At what biaxial strain in the (0001) plane does the volume per atom of ZnSiN2 (R3m) come to 10.892 Å³, give or take 0.030 Å³? This search answers the question with PBE calculations run in VASP. Runs are available at -1.6, -0.8, 0, +0.8 and +1.6 % and at no other settings.

The search opens with a run at 0 %, which gives 10.780 Å³. The value obtained so far is too low. Since stretching a crystal usually gives it more volume, the next run uses +0.8 %, which gives 10.912 Å³. That is within the tolerance, and the search stops here, after two runs in total.